In this example we search 12 crystals that contain platinum for one with a maximum zone-centre phonon frequency without LO shift of 189.42 cm⁻¹, within 10.00 cm⁻¹. Each candidate's maximum zone-centre phonon frequency without LO shift is calculated in turn with r2SCAN+rVV10 in VASP 6.6.1. For every candidate we already know the mean atomic mass, as shown in the following table.

| candidate | structure | mean atomic mass (u) |
|---|---|---|
| HfPtS4 | P2/m | 83.64 |
| HfPtSe2S2 | P2/m | 99.27 |
| PtMoTe4 | P-6m2 | 133.57 |
| PtSnSe2S2 | P2/m | 89.31 |
| PtO2 | CdI2 type | 75.69 |
| MnPt3 | Cu3Au type | 160.04 |
| YPt3 | Cu3Au type | 168.54 |
| PtTeSe | P3m1 | 133.88 |
| PtSnS4 | P-3m1 | 73.67 |
| HfPtSe2S2 | Pm | 99.27 |
| CoPt | CsCl type | 127.01 |
| PtSiSnC | R3m | 88.47 |

For crystals that contain platinum, earlier results suggest that the maximum zone-centre phonon frequency without LO shift is mostly lower where the mean atomic mass is higher. This is our guide in choosing the next candidate. We start with PtSnSe2S2, whose maximum zone-centre phonon frequency without LO shift comes out as 311.50 cm⁻¹. Too high. Following the rule of thumb, we move to a higher mean atomic mass and try HfPtSe2S2 (P2/m) (99.27 u), which gives 328.17 cm⁻¹. The result for HfPtSe2S2 (P2/m) has moved away from the target, against the rule of thumb, so mean atomic mass is not all that counts. We carry on with the search. Since the value is too high, we look for a higher mean atomic mass. CoPt has 127.01 u, and its result is 202.25 cm⁻¹. If we draw a straight line through the last two results, the target falls at a mean atomic mass of roughly 129.84 u. The closest remaining candidate is PtMoTe4 (133.57 u), which gives 272.56 cm⁻¹. This time the rule of thumb fails: PtMoTe4 is further from the target than before. So mean atomic mass is not all that counts, and we keep going. Since the value is too high, we look for a higher mean atomic mass. PtTeSe has 133.88 u, and its result is 193.98 cm⁻¹. That is close enough to the target of 189.42 cm⁻¹, so the search ends with this crystal.